# Controlling the lattice parameter c of TlPbI2Cl (P4/mmm) by pressure

The question is at which pressure the lattice parameter c of TlPbI2Cl (P4/mmm) reaches 5.461 Å, within 0.010 Å. Calculations with PBEsol in GPAW answer it. Calculations are available only at 0, 1.5, 3 and 4.5 GPa, so the answer must be chosen from these settings.

At 3 GPa, the starting point, the result is 5.280 Å. It is known that pressure usually shortens the lattice parameters. The present value is too low, so the search moves to 1.5 GPa and obtains 5.359 Å. From a linear estimate based on the last two runs, the target should lie near -0.4 GPa. The run at 0 GPa, the nearest available setting, gives 5.459 Å. With this result inside the tolerance, the search stops.